### Finding the biaxial strain in the (001) plane that gives ZnCr2O4 (spinel) the band gap we want

Our goal here is a band gap of 3.614 eV for ZnCr2O4 (spinel), within 0.006 eV. We vary the biaxial strain in the (001) plane and calculate each setting with r2SCANh in the unnamed plane-wave code. Before these calculations, we relax the crystal structures with a different method, PBEsol. We can only run calculations at -2.4, -1.2, 0, +1.2 and +2.4 %, so those are the settings we have to work with.

At 0 %, our first calculation gives 3.584 eV.

We're below the target, but with a single run we can't tell which direction helps. So we run at −1.2 % and get 3.511 eV.

We move away from the target with that step. So we turn around and try +1.2 %, which gives 3.595 eV.

The last step helps but doesn't reach the target, so we continue to +2.4 %. That gives 3.611 eV.

We now hit 3.614 eV within the tolerance, which finishes the search after four runs.